At which pressure does the lattice parameter a of CoRuSi2 (P4/mmm) reach 2.841 Å, within 0.002 Å? Calculations with PBEsol in GPAW are used to find out. The available settings are limited to 0, 3, 6, 9 and 12 GPa.

We start at 0 GPa, which gives 2.882 Å. So far the result is too high, and pressure usually shortens the lattice parameters. That points to 6 GPa, and the run there gives 2.860 Å. A linear estimate from the last two runs points to about 11.2 GPa. The closest setting we can use is 12 GPa, and it gives 2.840 Å. With 2.840 Å at 12 GPa, the target of 2.841 Å is met, after three runs.